The aim is to determine at which pressure the density of CuBSe2 (I-42d) reaches 6.041 g/cm³, within 0.030 g/cm³. This is addressed with calculations at the r2SCAN level in VASP 6.6.1. Calculations are available only at 0, 3, 6 and 12 GPa.

The first run, at 3 GPa, gives 5.870 g/cm³. Because pressure raises the density, a value that is too low points to 12 GPa as the next setting. This run gives 6.291 g/cm³.

A straight line through the last two runs reaches the target at about 6.7 GPa. The nearest available setting lies at 6 GPa, where the result is 6.021 g/cm³. This satisfies the tolerance. The search therefore ends, having required three runs in total.